## The shear modulus of crystals of space group R3m: a search for a set value

We search among 10 crystals of space group R3m for one with a shear modulus of 9 GPa. A difference of 2 GPa is allowed. Each candidate is calculated in turn with AM05 in SIESTA.

Earlier calculations give the mean nearest-neighbour distance of each candidate. The table below lists them.

| candidate | mean nearest-neighbour distance (Å) |
|---|---|
| AlInO3 | 1.9491 |
| MgHgS2 | 2.4946 |
| GaAlSb2 | 2.6696 |
| GaAlAs2 | 2.4718 |
| Mg2Zn3Se5 | 2.4990 |
| MgSnN2 | 2.0651 |
| KLaBrN | 2.7911 |
| K4HgAsP | 2.9459 |
| BaTiO3 | 2.0583 |
| MgGeN2 | 1.8921 |

Earlier results hold a useful hint for crystals of space group R3m. Those with a larger mean nearest-neighbour distance tend to have a lower shear modulus. So the mean nearest-neighbour distance guides the search.

We begin with BaTiO3 and obtain 68 GPa. This is too high. So we pick a crystal with a larger mean nearest-neighbour distance: K4HgAsP, with 2.9459 Å. It gives 9 GPa. The result is close enough to 9 GPa, and the search stops here.